Finding the pressure that gives La2Al6AuPt (Cm) a set lattice parameter a

Using SevenNet-0 in SevenNet, we searched for the pressure giving a lattice parameter a of 11.6215 Å for La2Al6AuPt (Cm), to within 0.0030 Å. Only the settings 0, 1, 2 and 4 GPa were accessible to the calculations.

Starting at 0 GPa, we obtained 11.6366 Å.

1 GPa came next and gave 11.6194 Å. It was chosen because the value had been too high and pressure usually shortens the lattice parameters.

This was within the tolerance, and the search ended after two runs.